**Adjusting biaxial strain in its plane to reach a target minimum direct gap for ZrTi2SnS8 (single layer)**

The aim here is to find the biaxial strain in its plane for which ZrTi2SnS8 (single layer) has a minimum direct gap of 0.698 eV, to within 0.010 eV. Calculations were carried out with FLEUR at the PBE level. The atomic positions and cell parameters used were those obtained from a previous PBEsol relaxation. Runs are available at 0, +1, +2 and +4 % and at no other settings.

The initial setting of 0 % results in 0.546 eV. Since the first run was made at an extreme setting and the value obtained was too low, the remaining settings all lie on one side. Of these, +2 % is the next, and it gives 0.693 eV. This lies within the tolerance, and the search ends here.